This page records a search for the pressure that brings the volume per atom of Al4As3N (Amm2) to 19.2 Å³ (tolerance 0.1 Å³), using PET-MAD-S 1.6 in UPET. I have 0, 2, 4, 6 and 8 GPa to choose from when setting up runs, and nothing in between.

The first run, at 6 GPa, gives 18.0 Å³. The result so far is too low. Since pressure lowers the volume per atom, I moved to 2 GPa, which gives 18.8 Å³.

A straight line through the last two runs reaches the target at about 0.0 GPa. The nearest setting available is 0 GPa, which gives 19.2 Å³. This lies within the tolerance, which ends the search after three runs.